# Finding the pressure that gives AlBAs2 (P-4m2) a target band gap

For AlBAs2 (P-4m2), the band gap should come to 1.170 eV, within 0.009 eV. Calculations with HSE06@PBE in GPAW determine the pressure needed. A relaxation with PBEsol preceded these calculations and fixed the structures. Calculations are available only at the following settings: 0, 2, 4 and 6 GPa.

We start at 0 GPa and obtain 1.343 eV.

Starting at an extreme setting gave a value above the target. The remaining candidates therefore all lie on one side, and 4 GPa is tried next. The result is 1.225 eV.

From the last two runs, a linear estimate gives about 5.9 GPa. The closest available setting, 6 GPa, yields 1.169 eV.

With this value inside the tolerance, no further runs are needed.